At what biaxial strain in the (001) plane does Ce2GaSb4As (I4mm) reach a density of 7.664 g/cm³, within 0.010 g/cm³? Calculations with PET-OMat-S in UPET can answer that, as follows. Only the following settings can be run: -3.6, -2.4, -1.2 and 0 %.

The first run, at -3.6 %, gives 7.792 g/cm³.

Here it helps to recall that stretching a crystal usually lowers its density. The value is currently too high, so the next run uses -2.4 % and gives 7.750 g/cm³.

A straight line through the last two runs reaches the target at about +0.1 %. The nearest available setting is 0 %, which gives 7.568 g/cm³.

From a straight line through the two most recent results, the target should be at about -1.3 %. The run at -1.2 %, as close as possible to that, gives 7.661 g/cm³.

That counts as a match for the target, and the search is finished after four runs.